## Screening crystals that contain arsenic for a target minimum direct gap

The search covers 10 crystals that contain arsenic, with the goal of a minimum direct gap of 1.7 eV within 0.1 eV. One candidate at a time is calculated with WC, run in FLEUR MaX-R8.1. The geometries of the crystals come from an earlier relaxation with PBEsol. For all candidates, the mean atomic mass is known in advance, as shown below.

```
candidate  structure  mean atomic mass (u)
In3AsP2           Cc                  80.2
Ca3AsCl3       Pm-3m                  43.1
AlGaBAs3        P3m1                  55.4
Al2InAs3        P3m1                  65.6
Ca3AsBr3       Pm-3m                  62.1
Ca2AsBr         R-3m                  58.7
GaInAsP         P3m1                  72.6
Ca3AsF3        Pm-3m                  36.0
K2NaGaAs2       Ibam                  53.5
Ca3AsI3        Pm-3m                  82.3
```

In earlier results for crystals that contain arsenic, candidates with a higher mean atomic mass have mostly had a smaller minimum direct gap. This is used here to narrow the choice. The first candidate is K2NaGaAs2, and its minimum direct gap comes out as 0.9 eV. The result lies below the target, so the next choice is Ca3AsF3, with a lower mean atomic mass of 36.0 u. This gives 2.3 eV. A straight line through the last two results puts the target at a mean atomic mass of about 43.5 u. Of the candidates left, Ca3AsCl3 (43.1 u) comes nearest, and it gave 1.7 eV. That value is close enough to the target of 1.7 eV, so this crystal is the one sought.